**Search over biaxial strain in the (010) plane for a prescribed strain normal to the plane of Ca2FeMoO6 (P2_1/c)**

To identify the biaxial strain in the (010) plane giving a strain normal to the plane of −1.150 % (tolerance 0.300 %) for Ca2FeMoO6 (P2_1/c), we performed PET-MAD-S 1.6 calculations in UPET 0.3.1 at several settings. Runs are available at -3, -1.5, +1.5 and +3 % and at no other settings.

A calculation at +3 % gives a value of −2.588 %.

The current value is too low. As a crystal that is stretched in a plane usually gets thinner across it, the appropriate next setting is +1.5 %, and this yields −1.300 %. This lies within the tolerance, and the search ends here.